The question addressed here is which of 8 crystals that contain indium reaches a Debye temperature of 249.8 K, with a tolerance of 10.0 K. It is answered by calculating the Debye temperature with PBE in VASP, candidate by candidate. For each candidate, the mean nearest-neighbour distance is available from earlier work and appears in the table below.

| candidate | mean nearest-neighbour distance (Å) |
|---|---|
| AlGaInP3 (Imm2) | 2.42 |
| AlIn2As3 (I-4m2) | 2.59 |
| Ga2InP3 (P3m1) | 2.41 |
| Al3InSb2AsP (Pmm2) | 2.53 |
| Al2In2SbAs2P (Pmm2) | 2.53 |
| Al2InN3 (Cmc2_1) | 1.95 |
| AlInO3 (cubic perovskite) | 2.01 |
| In4Sb3P (Pmm2) | 2.73 |

The search is guided by earlier results for crystals that contain indium: in these, a larger mean nearest-neighbour distance is mostly accompanied by a lower Debye temperature. The initial calculation, for Ga2InP3, returns 367.7 K. With the value too high, AlIn2As3 is chosen next for its larger mean nearest-neighbour distance of 2.59 Å. The calculation returns 269.7 K. Too high, so In4Sb3P is tried next, with a larger mean nearest-neighbour distance of 2.73 Å. Its result is 205.8 K. The search ends here without a match. Judging by the results obtained so far and by the rule that guided the search, the crystal sought should have a mean nearest-neighbour distance between 2.59 Å and 2.73 Å, yet none of the candidates not yet computed falls within that interval. The closest value found was that of AlIn2As3, at 269.7 K.